# Screening crystals that contain arsenic for a chosen band gap

Out of 11 crystals that contain arsenic, which one has a band gap of 1.51 eV within 0.08 eV? Candidates are calculated one at a time with PBE0 in PySCF to answer this. Before these calculations, all structures had been relaxed with PBE. Below are the candidates together with their mean atomic mass, which is known already.

| candidate | structure | mean atomic mass (u) |
|---|---|---|
| AlInSbAs | R3m | 84.62 |
| In3SbAsP | P3m1 | 95.35 |
| Al3GaSb2AsP | Pm | 62.51 |
| Al4SbAs2P | Amm2 | 51.31 |
| AlIn3As4 | P-43m | 83.89 |
| InTlAs2 | P-4m2 | 117.26 |
| Ga3SbAsP | P3m1 | 72.80 |
| Al2SbAs | P3m1 | 62.66 |
| AlGaSbAs | P3m1 | 73.35 |
| GaInAs2 | P-4m2 | 83.60 |
| Al3SbAsP | P3m1 | 51.43 |

For crystals that contain arsenic, earlier results show that the band gap is mostly smaller where the mean atomic mass is higher, so the search follows that trend.

The first candidate is Ga3SbAsP, and its band gap comes out at 0.00 eV. Being too low, this calls for a candidate with a mean atomic mass that is lower. Al4SbAs2P, at 51.31 u, gives 2.17 eV. The last two results, joined by a straight line, suggest a mean atomic mass of about 57.85 u. That makes Al3GaSb2AsP the next choice, with 62.51 u, and it returns 1.60 eV. A linear estimate from the last two results points to a mean atomic mass of roughly 64.28 u. The nearest remaining crystal is Al2SbAs (62.66 u), and its result is 1.46 eV. That matches the target of 1.51 eV, and the search ends after four runs.